**Biaxial strain in the (001) plane needed for a target Fermi velocity of TiCd (P4/nmm)**

For TiCd (P4/nmm), the Fermi velocity depends on the biaxial strain in the (001) plane. Runs with PBEsol in VASP find the biaxial strain in the (001) plane that gives 3.40 ×10⁵ m/s, within 0.02 ×10⁵ m/s. Calculations can be done at 0, +1, +2 and +3 % and at no other setting.

Run 1 is at 0 %. It gives 3.56 ×10⁵ m/s.

The first run used a setting at one end of the range. Its value was too high. Only settings on one side remain. The next run uses +1 %. It gives 3.39 ×10⁵ m/s.

This is within the tolerance. The search ends.

Exactly 3.40 ×10⁵ m/s lies at about +0.94 %, interpolated between the runs.